Which share of Hf replaced by W gives HfO2 (P4_2/nmc) a lattice parameter c of 5.171 Å within 0.004 Å? Calculations with r2SCAN+rVV10 in the unnamed plane-wave code answer this. Only 0, 6.25, 12.5 and 25 % can be used as settings for the runs.

At 25 %, the first calculation yields 5.095 Å. Too low a value from the first run, made at the outermost setting, leaves one side to search. Running 6.25 % next yields 5.148 Å. The last step went the right way but not far enough. Going further, to 0 %, gives 5.172 Å. This meets the target within the tolerance, which ends the search.